# Search over biaxial strain in the (0001) plane for a target mean nearest-neighbour distance in ZnGeN2 (R-3m)

At which biaxial strain in the (0001) plane does the mean nearest-neighbour distance of ZnGeN2 (R-3m) come to 2.051 Å, within 0.003 Å? Calculations with PBEsol in VASP 6.6.1 give the answer. Results can be looked up for the settings -2.4, -1.2, 0, +1.2 and +2.4 %, but not for any intermediate setting.

Starting at 0 %, we obtain 2.078 Å. Given that the value is too high and that stretching a crystal usually moves its atoms apart, the appropriate next setting is -2.4 %. It yields 2.051 Å. With this result the target of 2.051 Å is met, and the search ends.